# Selecting from crystals that contain magnesium by bulk modulus

Which of 13 crystals that contain magnesium has a bulk modulus within 5.0 GPa of 106.0 GPa? Candidates are calculated one by one with MACE-MPA-0 in MACE 0.3.16. Earlier calculations provide the mean nearest-neighbour distance of all candidates. They are collected in the table below.

```json
[
  {"candidate": "MgZn3Si4N8", "structure": "P1", "mean nearest-neighbour distance (Å)": 1.83},
  {"candidate": "MgGeAs2", "structure": "I-42d", "mean nearest-neighbour distance (Å)": 2.52},
  {"candidate": "Mg3Te2Se", "structure": "Imm2", "mean nearest-neighbour distance (Å)": 2.67},
  {"candidate": "MgZn2O3", "structure": "P3m1", "mean nearest-neighbour distance (Å)": 2.00},
  {"candidate": "MgIn2SbP", "structure": "P6_3mc", "mean nearest-neighbour distance (Å)": 2.77},
  {"candidate": "Mg3HgO4", "structure": "Cmmm", "mean nearest-neighbour distance (Å)": 2.15},
  {"candidate": "MgZnGa4O8", "structure": "F-43m", "mean nearest-neighbour distance (Å)": 2.00},
  {"candidate": "CaLaMg4", "structure": "F-43m", "mean nearest-neighbour distance (Å)": 3.29},
  {"candidate": "Mg3Cu5SeS7", "structure": "P3m1", "mean nearest-neighbour distance (Å)": 2.34},
  {"candidate": "Mg3Ni3P4", "structure": "P-43m", "mean nearest-neighbour distance (Å)": 2.36},
  {"candidate": "Mg2Cd6Se5S3", "structure": "Cm", "mean nearest-neighbour distance (Å)": 2.59},
  {"candidate": "Mg6MnO8", "structure": "Fm-3m", "mean nearest-neighbour distance (Å)": 2.04},
  {"candidate": "MgAg2SiSe4", "structure": "I-4", "mean nearest-neighbour distance (Å)": 2.44}
]
```

The candidates are crystals that contain magnesium. For such crystals that contain magnesium, earlier results link a larger mean nearest-neighbour distance with a lower bulk modulus in most cases. The choice relies on this link. The first candidate is Mg3Te2Se, with a bulk modulus of 40.4 GPa. To bring the value up, Mg3HgO4 is calculated next, with a smaller mean nearest-neighbour distance of 2.15 Å. It yields 134.2 GPa. On a linear estimate, the target corresponds to a mean nearest-neighbour distance of about 2.31 Å. Among the candidates not yet tried, Mg3Cu5SeS7 is closest with 2.34 Å. Its result is 60.2 GPa. The search ends without a match. Judging from the results so far and the rule guiding the search, the wanted crystal should have a mean nearest-neighbour distance between 2.15 Å and 2.34 Å, but none of the remaining candidates falls in that range. The closest result was that of Mg3HgO4, at 134.2 GPa.